There are 12 crystals of space group Pmm2 to choose from. The target is a mean nearest-neighbour distance of 2.152 Å, with a tolerance of 0.020 Å. The candidates are calculated one after another with PBE in Quantum ESPRESSO 7.5. The table below shows the known mean atomic mass of each candidate.

| candidate | mean atomic mass (u) |
|---|---|
| MnCoCuPd | 71.0 |
| MnCoPdPt | 103.8 |
| WMoSiC | 80.0 |
| Mg2HfTiO6 | 37.1 |
| Fe2CoPt | 91.4 |
| TaNbCoRu5 | 104.8 |
| Al5GaAs3P3 | 43.5 |
| ZrWS2 | 84.8 |
| TiTa2WSi4 | 88.2 |
| Nb3VP4 | 56.7 |
| IrRu3 | 123.9 |
| Cd2Ge2Te2SeS | 92.0 |

We use a trend to guide the search. For crystals of space group Pmm2, earlier results link a higher mean atomic mass to a larger mean nearest-neighbour distance in most cases.

1. The search begins with MnCoCuPd. Its mean nearest-neighbour distance is 2.538 Å.
2. This is too high. The next choice is Mg2HfTiO6, which has a lower mean atomic mass of 37.1 u. Its result is 1.932 Å.
3. The last two results define a straight line. On this line, the target lies at a mean atomic mass of about 49.4 u. The next candidate is Al5GaAs3P3, with 43.5 u. It gives 2.417 Å.

After three runs, no matching crystal was found. The search rule and the earlier results set the expected mean atomic mass between 37.1 u and 43.5 u. However, no untried candidate has a mean atomic mass in this interval. The nearest result belongs to Mg2HfTiO6, with a value of 1.932 Å.